# Minimum direct gap among crystals that contain tantalum

The candidates are 8 crystals that contain tantalum. The goal is a minimum direct gap of 2.79 eV, within 0.02 eV. We calculate the minimum direct gap of one candidate after another, with PBEsol in Elk. The crystal structures were relaxed beforehand with a different method, PBE.

The table below gives the known mean atomic mass of each candidate.

```
candidate,structure,mean atomic mass (u)
LuTaO4,P-4m2,70
ScTaPb2O6,Fm-3m,74
YTaO4,P-4m2,56
TaAgO3,cubic perovskite,67
NaTaO3,cubic perovskite,50
LiTaO3,cubic perovskite,47
LuTaO4,I-4m2,70
YTaO4,I-4m2,56
```

The rule for crystals that contain tantalum is simple. A higher mean atomic mass mostly comes with a smaller minimum direct gap. So mean atomic mass guides the search.

We begin with LuTaO4 (P-4m2) and get 2.66 eV.

Too low. Next is YTaO4 (P-4m2), whose mean atomic mass is lower (56 u). The result is 2.79 eV.

This crystal fits. The search stops here.